Question: what shear strain between [11-20] and [1-100] gives SiC (wurtzite) a minimum direct gap of 3.76 eV, within 0.01 eV? Runs at several settings with PBEsol+D3(BJ) in SIESTA answer it. The calculations are limited to 0, +2.25, +4.5 and +6.75 %, and no other settings are possible.

The first run, at 0 %, gives 3.85 eV. First run: extreme setting, value too high. Only the settings on one side remain, so +4.5 % comes next. Result: 3.68 eV. A linear estimate through the two latest runs points to about +2.4 %. Taking the nearest setting, +2.25 %, we obtain 3.76 eV. That is close enough to the target 3.76 eV, and the search ends after three runs.